Here the question is which of 13 crystals that contain molybdenum gives a Sommerfeld coefficient of 2.1 mJ/(K²·mol of atoms). A deviation of 0.1 mJ/(K²·mol of atoms) is allowed. The Sommerfeld coefficient is calculated candidate by candidate, using PBEsol+DMFT in w2dynamics. A separate method was used for the structures. They were relaxed with PBEsol first. The DMFT results are for the paramagnetic state at 600 K.

The maximum instantaneous d-shell moment of every candidate is known from earlier calculations. Here they are.

| candidate | structure | max. instantaneous moment of a d shell (μB) |
|---|---|---|
| MoAs | NiAs type | 1.74 |
| NbMo | CsCl type | 1.75 |
| WMoSi2C4 | P3m1 | 1.72 |
| PtIrMo6 | Pm-3 | 1.77 |
| Al2PtMo | P4/mmm | 1.79 |
| WMoN2 | P3m1 | 1.75 |
| WMo | CsCl type | 1.71 |
| RuWMoO8 | Cm | 1.58 |
| HfMo2 | cubic Laves | 1.76 |
| V3Mo | P4/mmm | 1.92 |
| Al2Mo5 | R-3m | 1.76 |
| AgPtMo6 | Pm-3 | 1.78 |
| MoC | NiAs type | 1.72 |

The choice is guided by earlier results. In crystals that contain molybdenum, the maximum instantaneous d-shell moment and the Sommerfeld coefficient mostly rise together. A larger maximum instantaneous d-shell moment points to a larger Sommerfeld coefficient.

Start with V3Mo. The calculation gives 4.5 mJ/(K²·mol of atoms). That is too high. So the next crystal should have a smaller maximum instantaneous d-shell moment. The choice is MoAs, with a maximum instantaneous d-shell moment of 1.74 μB. It gives 1.5 mJ/(K²·mol of atoms). A straight line through the last two results puts the target at a maximum instantaneous d-shell moment of about 1.78 μB. Among the crystals left, AgPtMo6 comes nearest, at 1.78 μB. It gives 2.0 mJ/(K²·mol of atoms). This crystal meets the target of 2.1 mJ/(K²·mol of atoms). The search is complete.